Finding a crystal with a chosen minimum direct gap among crystals of space group P3m1

Among 11 crystals of space group P3m1, I want one whose minimum direct gap is 1.355 eV, within 0.100 eV. I run G0W0@PBE in VASP, one candidate after another. Before computing the values, I relaxed the structures with PBE. Known mean atomic mass for all candidates:

\begin{tabular}{lr}
\hline
candidate & mean atomic mass (u) \\
\hline
AlGaSbAs & 73.35 \\
LiGaO2 & 27.17 \\
Zn2CdTe3 & 104.33 \\
Mg2Zn2SeS3 & 44.32 \\
Al2InAs3 & 65.59 \\
ZnBeSe2 & 58.08 \\
Si2PbC3 & 49.90 \\
LaAgSO & 73.71 \\
MgCd2Te2Se & 97.22 \\
LiAgBrCl & 57.54 \\
ZnPbTeSe & 119.79 \\
\hline
\end{tabular}

I rely on a trend seen in earlier results for crystals of space group P3m1: a higher mean atomic mass usually means a smaller minimum direct gap. LaAgSO comes first. It gives 0.909 eV. That is below the target. Next is Al2InAs3, with a lower mean atomic mass of 65.59 u. Result: 1.341 eV. That is the crystal sought. I needed two runs to find it.